Find which of 13 films with (0001) faces has a surface energy within 0.100 J/m² of 2.009 J/m². Each candidate is calculated in turn, using r2SCAN in VASP 6.6.1. From earlier calculations, the mean nearest-neighbour distances of the candidates are as follows.

| candidate | crystal structure | film | mean nearest-neighbour distance (Å) |
|---|---|---|---|
| TiNi3(0001) | P6_3/mmc | 6.2 Å | 2.478 |
| WMo2(0001) | CdI2 type | 5.4 Å | 2.532 |
| Zr2HfS6(0001) | P-3m1 | 8.7 Å | 2.565 |
| LuOF(0001) | R-3m | 6.2 Å | 2.246 |
| Sn3N4(0001) | P6_3/m | 8.6 Å | 2.009 |
| Ti3N2(0001) | R-3c | 9.5 Å | 2.006 |
| Ag3Sn(0001) | P6_3/mmc | 9.5 Å | 2.926 |
| Si3N4(0001) | P6_3/m | 5.9 Å | 1.655 |
| ScInO3(0001) | R-3 | 19.1 Å | 2.073 |
| Ga(0001) | R-3m | 6.1 Å | 2.505 |
| Cu3Sn(0001) | P6_3/mmc | 4.3 Å | 2.586 |
| Na3Bi(0001) | P6_3/mmc | 9.6 Å | 3.137 |
| LaOF(0001) | R-3m | 20.1 Å | 2.458 |

We are guided by earlier results for films with (0001) faces: where the mean nearest-neighbour distance is larger, the surface energy is mostly lower. The calculation for Cu3Sn(0001), taken first, gives 1.030 J/m². The result is too low, so a crystal with a smaller mean nearest-neighbour distance comes next: LuOF(0001), with a mean nearest-neighbour distance of 2.246 Å. It gives 1.184 J/m². Too low. We therefore take Ti3N2(0001), whose mean nearest-neighbour distance is smaller (2.006 Å), and obtain 3.075 J/m². The linear estimate for the mean nearest-neighbour distance is about 2.141 Å. The nearest candidate left is ScInO3(0001) (2.073 Å), giving 1.367 J/m². The value is too low. Moving to a smaller mean nearest-neighbour distance, Sn3N4(0001) (2.009 Å) gives 1.836 J/m². Hence the search for the target of 2.009 J/m² ends after five runs with no match. Both the guiding rule and the results obtained call for a mean nearest-neighbour distance between 2.006 Å and 2.009 Å, and none of the candidates still untried meets this. The nearest was Sn3N4(0001)'s value of 1.836 J/m².